Among 10 crystals that contain indium, one is sought whose Fermi velocity equals 9.486 ×10⁵ m/s to within 0.300 ×10⁵ m/s. Candidates are calculated one by one with PBEsol in SIESTA. The structures used here are those obtained by relaxation with PBE. Listed below is the mean atomic mass, already available, for each candidate.

<table>
<tr><th>candidate</th><th>structure</th><th>mean atomic mass (u)</th></tr>
<tr><td>GaInAs2</td><td>C2/m</td><td>83.6</td></tr>
<tr><td>TiIn</td><td>R-3m</td><td>81.3</td></tr>
<tr><td>LuInAu2</td><td>Heusler</td><td>170.9</td></tr>
<tr><td>InTe</td><td>rock salt</td><td>121.2</td></tr>
<tr><td>TiIn</td><td>WC type</td><td>81.3</td></tr>
<tr><td>In2Au</td><td>R3m</td><td>142.2</td></tr>
<tr><td>MnInNi2</td><td>Heusler</td><td>71.8</td></tr>
<tr><td>In2Cu</td><td>R3m</td><td>97.7</td></tr>
<tr><td>TiIn</td><td>CsCl type</td><td>81.3</td></tr>
<tr><td>GaInSb2</td><td>C2/m</td><td>107.0</td></tr>
</table>

Earlier results for crystals that contain indium show that those with a higher mean atomic mass mostly have a higher Fermi velocity. This guides the choice. Starting with GaInAs2, the result is 7.082 ×10⁵ m/s. Since the value is too low, the search moves to a higher mean atomic mass. GaInSb2, with 107.0 u, gives 9.784 ×10⁵ m/s. The target was 9.486 ×10⁵ m/s. This crystal meets it within the tolerance, so the search stops here.